The question was which strain along [1-100] under uniaxial stress brings the band gap of In4SiGe3O14 (R-3m) to 1.254 eV, give or take 0.005 eV. I answered it with PBE runs in the unnamed code. Keep in mind that the settings are limited to -3, -2, -1 and 0 %.

First I tried 0 %. The result was 1.150 eV.

Since the first setting sits at the edge of the range and fell short, only one direction is open. I ran -2 % next. The result is 1.217 eV.

A straight line through the two latest results hits the target near -3.1 %. The nearest setting is -3 %, and there the result was 1.255 eV.

This lies within the tolerance of the target. The search took three runs.